Selecting one of the crystals of space group Cm that contain sulfur by its minimum direct gap

I want to find which of the 13 crystals of space group Cm that contain sulfur reaches a minimum direct gap of 2.404 eV, within 0.060 eV. To answer this I calculate one candidate at a time with PBE0@PBE in GPAW. Structural relaxation was done separately, with r2SCAN+D3(BJ), before the calculations reported here.

The mean atomic mass of each candidate is known in advance, as listed here.

| candidate | mean atomic mass (u) |
|---|---|
| WMoSe2S2 | 83.64 |
| Bi3SbTe4S2 | 132.32 |
| Hf2SeS3 | 88.69 |
| Zr2Hf3SeS9 | 72.36 |
| W4Se5S3 | 102.20 |
| Al8Te2Se3S3 | 50.26 |
| ZrSn2Se3S3 | 73.53 |
| Sb2Te2S | 106.16 |
| Bi2Sb2Te5S | 133.15 |
| In6Se5S | 92.99 |
| In6TeSe2S3 | 89.22 |
| HfSeS | 96.51 |
| W4TeSe4S3 | 106.25 |

Earlier results for crystals of space group Cm that contain sulfur show that those with a higher mean atomic mass mostly have a smaller minimum direct gap. This relation guides the choice among the candidates.

The first calculation, for Zr2Hf3SeS9, gives a minimum direct gap of 2.575 eV.

Above the target, so next comes WMoSe2S2, whose mean atomic mass is higher at 83.64 u. It gives 2.615 eV.

This is against the rule of thumb: WMoSe2S2 lies further from the target than before. Other factors besides mean atomic mass play a part, so I keep searching. Since the result is above the target, I picked a crystal with a higher mean atomic mass: In6Se5S, at 92.99 u. It gives 1.717 eV.

The straight line through the last two results meets the target near a mean atomic mass of 85.84 u, so I ran Hf2SeS3, whose mean atomic mass of 88.69 u is the closest left. It gives 2.423 eV.

The result meets the target value 2.404 eV, so this is the crystal I was looking for.